This search looked for the thickness of a film with (001) faces at which LiScO2 (P4_12_12) had a band gap of 3.88 eV, within 0.01 eV. All runs used r2SCAN in VASP 6.6.1. Runs were limited to 4.9, 6.6, 8.2 and 9.9 Å, and the answer was sought among these settings only.

At 8.2 Å, the first calculation gave 3.92 eV. The value was above the target. Since a single run gave no direction, we tried 4.9 Å next, which gave 3.70 eV. The target lay between the results at 4.9 Å and 8.2 Å, so the next run was made at 6.6 Å, between the two. It gave 3.87 eV. This was within the tolerance, and the search ended there.